## Searching films with (11-20) faces that contain nitrogen for a wanted electron affinity

Using PBE in GPAW 26.7.0, we calculate the electron affinity of 11 films with (11-20) faces that contain nitrogen one by one until we find an electron affinity of 3.87 eV within 0.04 eV. Each crystal structure was first relaxed with PBEsol, and the calculations started from these geometries. Previous calculations have already given the band gap of all candidates, summarised below.

```
candidate,crystal structure,film,band gap (eV)
Al3InN4(11-20),P3m1,8.0 Å,1.43
AlBN2(11-20),–,"7 Å, Al at the surface",2.46
InN(11-20),wurtzite,8.8 Å,0.45
Al2GaN3(11-20),P3m1,9.4 Å,2.28
Ga2PN(11-20),P3m1,5.3 Å,1.08
ScAl2InN4(11-20),P3m1,8.3 Å,1.46
ZnSiN2(11-20),P3m1,9.1 Å,1.12
Cd3Ge5Pb2N10(11-20),–,"8 Å, Pb at the surface",0.48
Al2PN(11-20),P3m1,6.9 Å,1.55
AlInSbN(11-20),P3m1,3.9 Å,1.62
Ga5In3Sb2N10(11-20),–,"8 Å, Sb at the surface",1.40
```

Among films with (11-20) faces that contain nitrogen, a larger band gap has so far mostly gone with a smaller electron affinity. This guides the choice of the next candidate.

The first candidate is Al2PN(11-20), and its electron affinity comes out as 3.74 eV.

With the value too low, the next choice is Al3InN4(11-20), which has a smaller band gap of 1.43 eV and gives 3.89 eV.

This is the crystal that meets the target of 3.87 eV, so the search is complete.